At which share of As replaced by Sb does the density of Ga4In2As5P (Pm) reach 5.10 g/cm³, within 0.01 g/cm³? Calculations with SevenNet-l3i5 in SevenNet 0.13.0 answer this. Runs are possible only at 0, 20, 60, 80 and 100 %.

A first calculation at 60 % returns 5.19 g/cm³. With the value above target and no direction yet known, a run at 0 % follows and yields 5.04 g/cm³. Following a straight line through the last two runs leads to about 24 %. At 20 %, nearest to that, the result is 5.10 g/cm³. This falls within the tolerance, so the search for 5.10 g/cm³ ends with three runs.